Which of these 10 crystals that contain selenium has a band gap of 0.806 eV, within 0.090 eV? I calculated the band gap with r2SCAN in GPAW 26.7.0, one candidate at a time. I collected the formation energy of the candidates from earlier calculations in this table:

```
candidate     structure  formation energy (eV/atom)
Cs4Te3Se3            P1                     -0.9964
Pb4SeS3            Pmmm                     -0.6766
In2SeS           Pmn2_1                     -0.6795
InCuSe2            P3m1                     -0.4928
Li2MgSnSe2S2         Pc                     -1.1738
Rb4B4Se9S3           P1                     -0.7196
AlTlCu2SeS3          P1                     -0.6195
Li2SeS           P6_3mc                     -1.0324
BaNa3LuSe4        P-43m                     -1.4248
Zn2Cd3HgSe6          Cm                     -0.6874
```

I chose the next candidate using a trend from earlier results for crystals that contain selenium: where the formation energy is higher, the band gap is mostly smaller.

I started with Cs4Te3Se3, which gives 1.002 eV. Since the result is above the target, I picked Rb4B4Se9S3, with a higher formation energy of -0.7196 eV/atom. Its result is 2.002 eV. Rb4B4Se9S3 did not follow the rule of thumb and moved away from the target, so formation energy alone does not decide it. The search goes on. Since the result is above the target, I picked InCuSe2, with a higher formation energy of -0.4928 eV/atom. Its result is 0.000 eV. The linear estimate from the last two points gives a formation energy of about -0.5841 eV/atom. Of the remaining crystals, AlTlCu2SeS3 comes closest at -0.6195 eV/atom, with 0.285 eV. Too low. I moved to Zn2Cd3HgSe6, whose formation energy is lower at -0.6874 eV/atom, and got 0.819 eV. This crystal fits the target within the tolerance, and I stopped the search after five runs.